For Al2SbP (P4/mmm), the pressure was sought at which the volume per atom equalled 19.1 Å³ to within 0.1 Å³. All runs used PBEsol in VASP. No runs could be made outside the settings 0, 1.5, 3 and 6 GPa.

A first calculation at 0 GPa returned 19.8 Å³.

It was known that pressure lowers the volume per atom. As the current value was too high, the search moved to 3 GPa, which gave 19.1 Å³.

The result met the target of 19.1 Å³ within the tolerance, so no further runs were made.